## Determination of the pressure required for a given lattice parameter a of Ge2TeS (P4/mmm)

This section determines, by calculation with SevenNet-l3i5 in SevenNet 0.13.0, the pressure that gives Ge2TeS (P4/mmm) a lattice parameter a of 4.04 Å to within 0.01 Å. At settings other than 0, 1.5, 3 and 6 GPa, no runs could be done.

The search begins at 3 GPa, where the result is 4.01 Å. The current result is too low, and pressure usually shortens the lattice parameters. This fixes the side on which the next setting is chosen. At 1.5 GPa the calculation gives 4.04 Å. This result is close enough to the target of 4.04 Å, so the search stops here, after two runs in total.